**Search over pressure for a target volume per atom of TiPbSO2 (P4/mmm)**

For TiPbSO2 (P4/mmm), the pressure is varied until the volume per atom comes to 15.684 Å³ within 0.050 Å³. Method: PBE, program: Quantum ESPRESSO 7.5. Runs are possible only at the following settings: 0, 2.5, 5 and 7.5 GPa.

The first run is made at 2.5 GPa. Result: 15.374 Å³. Result so far: too low. It is known that pressure lowers the volume per atom. Accordingly, 0 GPa was run next and gave 15.711 Å³.

This falls within the tolerance, so no further settings were tried. Interpolation between the runs puts the exact value of 15.684 Å³ at about 0.20 GPa.